For CsPbBr3 (cubic perovskite), we search for the strain along [001] under uniaxial stress that gives a density of 4.897 g/cm³ within 0.010 g/cm³. The calculations use PET-OMAD-S in UPET. The available settings are -4.5, -3, -1.5 and 0 %, and no others.

At 0 %, the first run yields 4.753 g/cm³.
So far the result is too low, and stretching a crystal usually lowers its density. The search therefore continues with −3 % and obtains 4.872 g/cm³.
The last step goes the right way but not far enough, so we continue to −4.5 % and obtain 4.931 g/cm³.
Neither −4.5 % nor −3 % gives a result within the tolerance, although the target of 4.897 g/cm³ lies between them and no setting exists in between. The nearest result belongs to −3 %, with 4.872 g/cm³, and a straight line through both results meets the target at approximately −3.6 %.